**Screening crystals that contain gallium for a target band gap**

Among 13 crystals that contain gallium, we look for one whose band gap equals 2.4 eV, within 0.1 eV, calculating one candidate after another with SCAN in VASP. The crystal structures come from a prior relaxation with PBE.

The following table gives the mean atomic mass of the candidates, known before the search.

```json
[
  {"candidate": "Al3Ga3PN5", "structure": "P3m1", "mean atomic mass (u)": 32.6},
  {"candidate": "AlGa3In4N8", "structure": "P-4", "mean atomic mass (u)": 50.5},
  {"candidate": "GaIn3As4", "structure": "Amm2", "mean atomic mass (u)": 89.2},
  {"candidate": "ScAlGaInO6", "structure": "Cm", "mean atomic mass (u)": 35.2},
  {"candidate": "ScGa3In2N6", "structure": "Cm", "mean atomic mass (u)": 47.3},
  {"candidate": "AlGaInAs3", "structure": "P3m1", "mean atomic mass (u)": 72.7},
  {"candidate": "Sc2GaH9", "structure": "P-3m1", "mean atomic mass (u)": 14.1},
  {"candidate": "AlGa4As5", "structure": "I-4", "mean atomic mass (u)": 68.0},
  {"candidate": "GaSbN2", "structure": "P-4m2", "mean atomic mass (u)": 54.9},
  {"candidate": "AlGaIn2As4", "structure": "Pmm2", "mean atomic mass (u)": 78.3},
  {"candidate": "Ga2In3As4P", "structure": "Imm2", "mean atomic mass (u)": 81.5},
  {"candidate": "GaIn4As5", "structure": "Imm2", "mean atomic mass (u)": 90.4},
  {"candidate": "GaMo3", "structure": "Pm-3n", "mean atomic mass (u)": 89.4}
]
```

Earlier results for crystals that contain gallium show that those with a higher mean atomic mass mostly have a smaller band gap. This guides the choice of the next candidate.

The first candidate is AlGaInAs3, with a band gap of 0.2 eV.

This is too low, so the next candidate has a lower mean atomic mass: Sc2GaH9, at 14.1 u. It gives 2.4 eV.

This meets the target of 2.4 eV, and the search stops after two runs.